At what biaxial strain in the (0001) plane does the density of AlGa2InSb4 (R3m) come to 5.10 g/cm³, to within 0.02 g/cm³? I looked for it with PET-MAD-S 1.6, run in UPET 0.3.1. At the moment the only settings I can compute are -3, -1.5, 0, +1.5 and +3 %.

At 0 %, the first result is 5.22 g/cm³. The current value is too high. The relevant fact here is that stretching a crystal usually lowers its density. Following it, the next setting is +1.5 %. That run gives 5.10 g/cm³. That result meets the target within the tolerance. No further runs are needed.